# Screening arsenic vacancies for defect formation energy

Calculations with LDA in CP2K 2026.2, done one candidate at a time, are used to find which of 12 arsenic vacancies has a defect formation energy of 2.64 eV within 0.09 eV.

Earlier calculations give the outward shift of the neighbours of each candidate, as listed below.

| candidate | crystal structure | defect | mean outward shift of neighbours (Å) |
|---|---|---|---|
| As | R-3m | As vacancy, cell of 31 atoms | -0.133 |
| Sc2ZrAs2Se2 | Pmmm | As vacancy (6-fold site), cell of 27 atoms | 0.040 |
| CuAsS | Pnma | As vacancy, cell of 23 atoms | -0.067 |
| Al2SbAs | P-4m2 | As vacancy, cell of 31 atoms | -0.316 |
| Al2Ga5As6P | R3m | As vacancy (site 1 of 6), cell of 41 atoms | -0.240 |
| Al2AsP | P-4m2 | As vacancy, cell of 31 atoms | -0.274 |
| GaAlAs2 | Cm | As vacancy (site 1 of 4), cell of 35 atoms | -0.266 |
| Ga5InAs4P2 | Pm | As vacancy (site 1 of 4), cell of 23 atoms | -0.183 |
| AlInAs2 | P-4m2 | As vacancy, +2% biaxial strain in the (001) plane, cell of 31 atoms | -0.127 |
| Ga2InAsP2 | Cm | As vacancy, cell of 35 atoms | -0.189 |
| AlAs | zinc blende | As vacancy, cell of 53 atoms | -0.208 |
| AlGa5Sb2As4 | Cm | As vacancy (site 2 of 4), cell of 23 atoms | -0.213 |

Among arsenic vacancies, a larger outward shift of the neighbours has mostly gone with a lower defect formation energy in earlier results, and the search uses this to choose.

The As vacancy in AlAs comes first. Its defect formation energy is 3.96 eV.

Since the result exceeds the target, the As vacancy in CuAsS follows, its outward shift of the neighbours being larger at -0.067 Å. The result is 1.54 eV.

A straight line through the last two results puts the target at an outward shift of the neighbours of about -0.131 Å. Of the remaining candidates, the As vacancy in As comes nearest (-0.133 Å) and gives 1.61 eV.

With the result too low, the As vacancy in Ga2InAsP2 is chosen for its smaller outward shift of the neighbours of -0.189 Å. It returns 3.21 eV.

The last two points, taken on a straight line, suggest an outward shift of the neighbours of about -0.169 Å. The best remaining match is the As vacancy in Ga5InAs4P2, with -0.183 Å, and its result is 2.64 eV.

This is the crystal the search was looking for, found after five runs.